Search over strain along [001] under uniaxial stress for a chosen uniaxial stress of NdAl2Ni (Cmcm)

The question is at which strain along [001] under uniaxial stress the uniaxial stress of NdAl2Ni (Cmcm) reaches -1.792 GPa, within 0.200 GPa. This is answered by calculations with PET-OMat-S in UPET 0.3.1. Apart from -2, -1, +1 and +2 %, no settings are accessible to the runs.

The first run, at +1 %, gives 0.870 GPa. The value so far is too high. Since more stretching needs more tensile stress, the next run uses -2 %, which gives -1.852 GPa. The target of -1.792 GPa is thus met within tolerance, and the search stops here. An interpolation between the calculated points places exactly -1.792 GPa at roughly -1.93 %.